**Share of Tl replaced by Zn required for a target mean nearest-neighbour distance in LaTl (CsCl type)**

This section determines the share of Tl replaced by Zn for which LaTl (CsCl type) has a mean nearest-neighbour distance of 3.252 Å, with a tolerance of 0.010 Å. The calculations were done with VASP at the r2SCAN level. Runs are limited to 0, 33.3, 66.7 and 100 %.

Run 1 at 66.7 % gives 3.270 Å. The value lies above the target. To fix the direction, a further run at 0 % is made. It gives 3.442 Å. Since the step increased the deviation, the setting is moved to the other side, to 100 %, giving 3.246 Å. This is within the tolerance, and the search ends.